## Searching crystals of space group Immm for a given minimum optical phonon frequency

Which of the 9 crystals of space group Immm has a minimum optical phonon frequency of 189 cm⁻¹, give or take 7 cm⁻¹? I checked one candidate at a time with PBEsol calculations in the unnamed plane-wave code.

From calculations done before, the bulk modulus of each candidate is as follows:

```
candidate  bulk modulus (GPa)
Zr2HfN3                 274.2
Li2NiO2                 105.6
Sr2MnO3                 101.2
Sr3Fe2O5                103.0
Hf2GeSnO8               211.9
Nb2CoSi2                221.9
Mn2ZnS3                  67.4
VMo3                    262.7
WB4                     302.4
```

For crystals of space group Immm, previous results suggest that the bulk modulus and the minimum optical phonon frequency mostly rise together. Candidates with a higher bulk modulus should therefore have a higher minimum optical phonon frequency, and I chose on that basis. The first candidate was Sr3Fe2O5, and its minimum optical phonon frequency came out as 94 cm⁻¹. Since the result was too low, I moved to a crystal with a higher bulk modulus, Hf2GeSnO8 (211.9 GPa), and got 47 cm⁻¹. The result for Hf2GeSnO8 moved away from the target, against the rule of thumb, so the bulk modulus is clearly not all that counts. With the result too low, WB4 came next because of its higher bulk modulus (302.4 GPa). It gave 312 cm⁻¹. The last two results, joined by a straight line, point to a bulk modulus of about 260.4 GPa. Among those left, VMo3 is closest with 262.7 GPa. Its result was 188 cm⁻¹. Since this is within the tolerance, this crystal is the answer, found after four runs.